# Which thickness of a hydrogen-capped film with (11-20) faces brings SiGe (P-3m1) to the wanted ionisation energy

Here is how I looked for the thickness of a hydrogen-capped film with (11-20) faces that brings the ionisation energy of SiGe (P-3m1) to 4.59 eV, within 0.03 eV. All runs used PBE in GPAW. The setup allows runs at 5.9, 7.9, 9.9 and 11.9 Å, but not at any other setting.

First I tried 5.9 Å and got 5.08 eV.

After the first result came back too high at an end of the range, the search could only go one way. 9.9 Å was next in line and returned 4.59 eV.

This lands close enough to the target of 4.59 eV, and the search ended after two runs.